### A crystal with a chosen maximum zone-centre phonon frequency without LO shift among crystals that contain potassium

Among 13 crystals that contain potassium, we look for a crystal whose maximum zone-centre phonon frequency without LO shift equals 344 cm⁻¹ within 20 cm⁻¹. Each candidate is calculated in turn with PET-OMat-S in UPET.

Earlier calculations report the mean nearest-neighbour distance of all candidates, and the table below summarises these values.

| candidate | structure | mean nearest-neighbour distance (Å) |
|---|---|---|
| KNbZnWO6 | F-43m | 2.1649 |
| KMnIrAs2 | I-4m2 | 2.6533 |
| K2InAuI6 | P4/mmm | 3.1432 |
| KLiZrN2 | P-4m2 | 2.2633 |
| K4ZnP2 | R-3m | 2.8517 |
| KSrAl7Ge | P4mm | 2.8071 |
| K4Sb3 | Cmcm | 3.3127 |
| K2In2IBr2Cl | P4mm | 3.2666 |
| KLaSn2Se6 | P4/mmm | 2.8859 |
| Rb2K2PCl | R-3m | 3.2886 |
| KNaSn7 | P3m1 | 3.1935 |
| KAgCl2 | P-3m1 | 2.9213 |
| RbKLu2S4 | C2/m | 2.8439 |

For crystals that contain potassium, earlier results link a larger mean nearest-neighbour distance to a lower maximum zone-centre phonon frequency without LO shift in most cases, which directs the search.

Starting with KNaSn7, we find a maximum zone-centre phonon frequency without LO shift of 127 cm⁻¹.

The value falls short of the target, and we choose KSrAl7Ge, whose mean nearest-neighbour distance is smaller at 2.8071 Å. It gives 346 cm⁻¹.

The result identifies this crystal as the one sought.